For Sn2SeS3 (P3m1), the aim is to locate the pressure at which the mean nearest-neighbour distance equals 2.601 Å within 0.001 Å. The runs below were done with PBE+D3(BJ) in VASP. For this question the available runs cover 0, 1, 2 and 4 GPa only.

Starting at 4 GPa, the calculation gives 2.587 Å. Given that pressure usually brings the atoms closer together, a result that is too low calls for a move toward 1 GPa. The run there gives 2.605 Å. A straight line through the last two runs reaches the target at about 1.7 GPa. The nearest available setting is 2 GPa, which gives 2.599 Å. Although 1 GPa and 2 GPa are adjacent settings whose results enclose the target of 2.601 Å, neither falls within the tolerance, so the search finds no match. Of the two, 2 GPa comes closest at 2.599 Å. A linear interpolation between them suggests the target would be reached near 1.7 GPa.

Below, the same runs are set out one per row, following the order in which they were made.

| pressure (GPa) | mean nearest-neighbour distance (Å) |
|---|---|
| 4 | 2.587 |
| 1 | 2.605 |
| 2 | 2.599 |